Which of 13 crystals of four elements has a Young's modulus of 111.75 GPa, to within 5.00 GPa? We calculate the Young's modulus for one candidate at a time, using PBE in VASP. From earlier calculations we already know the volume per atom of each candidate:

\begin{tabular}{lr}
\hline
candidate & volume per atom (Å³) \\
\hline
NaCaLaI6 (P312) & 43.5 \\
CsRbSnCl6 (F-43m) & 33.0 \\
CaTiTeO2 (P3m1) & 16.8 \\
Ga4SbAsP2 (P-42m) & 23.7 \\
MgZnIn4O8 (F-43m) & 13.2 \\
GaInB2N4 (P-42m) & 9.4 \\
SrNbAsO6 (P312) & 14.0 \\
ZnHgTeS (P-4m2) & 28.0 \\
Na4MgTe2Br2 (I4/mmm) & 28.1 \\
Al2Ga3InP6 (P3m1) & 21.7 \\
K2Ca2SbAs (P4mm) & 36.8 \\
Mg2HgTe2Se (I-4m2) & 32.5 \\
KNaLi2Se2 (P4mm) & 23.0 \\
\hline
\end{tabular}

Among crystals of four elements, a larger volume per atom has mostly gone with a lower Young's modulus in earlier results, and this helps us decide what to try next. The first candidate is ZnHgTeS. Its Young's modulus comes out as 38.27 GPa. That is too low, so we pick a crystal with a smaller volume per atom: Al2Ga3InP6, whose volume per atom is 21.7 Å³. It gives 112.68 GPa. This is within the tolerance, so this crystal is the one we were looking for.